The question was which of 11 crystals that contain tin had a band gap of 0.427 eV, within 0.060 eV. I calculated the band gap for one candidate at a time with PBEsol in VASP.

Values of mean nearest-neighbour distance for all candidates were available from earlier calculations, as follows:

| candidate | structure | mean nearest-neighbour distance (Å) |
|---|---|---|
| Cu5AuSn6 | P-3m1 | 2.60 |
| Mg8SiSn3 | Pm-3m | 2.83 |
| NaSnN | P6_3mc | 2.30 |
| GeSn5N8 | F-43m | 2.06 |
| Sc6SiSnB | P-6 | 2.68 |
| Ag2Au2SnSb | Pmm2 | 2.76 |
| Al4CdSnO8 | C2/m | 1.91 |
| Zn4Sn4SbP7 | P1 | 2.41 |
| ZnAg2SnS4 | I-4 | 2.38 |
| GeSnO4 | P2/c | 1.91 |
| MgSnO3 | Cm | 2.02 |

In earlier results for crystals that contain tin, the band gap was mostly smaller when the mean nearest-neighbour distance was larger, which I used to pick the next candidate. My first pick was Mg8SiSn3, with a result of 0.000 eV. That was too low, so I took a crystal with a smaller mean nearest-neighbour distance next: Sc6SiSnB, with a mean nearest-neighbour distance of 2.68 Å. It gave 0.000 eV. The result fell short, so the next pick was Zn4Sn4SbP7, which has a smaller mean nearest-neighbour distance (2.41 Å). That gave 0.316 eV. A straight line through the last two results put the target at a mean nearest-neighbour distance of about 2.32 Å. Of the crystals left, NaSnN came nearest (2.30 Å), and it gave 1.054 eV. The last two points, on a straight line, pointed to a mean nearest-neighbour distance of about 2.39 Å. Among the remaining crystals, ZnAg2SnS4 with 2.38 Å was closest. It gave 0.394 eV. After five runs, ZnAg2SnS4 gave 0.394 eV, which was within tolerance.